### On the biaxial strain in the (001) plane needed for a given volume per atom in AgAuPd6Sn4 (C2/m)

The question here is the biaxial strain in the (001) plane at which AgAuPd6Sn4 (C2/m) attains a volume per atom of 16.991 Å³, within 0.010 Å³, and it is answered by calculations with PET-OMAD-S in UPET 0.3.1. Runs could be performed at -2, -1, 0, +1 and +2 % and at no other settings.

Starting at -2 %, the value obtained is 16.764 Å³. The value so far was too low. Since stretching a crystal usually gives it more volume, the next run moved to 0 %, which gave 16.864 Å³. Drawing a straight line through the last two results puts the target near +2.5 %, so the next run is at +2 %, the closest setting available. It gives 16.998 Å³. The result falls within the tolerance, which concluded the search.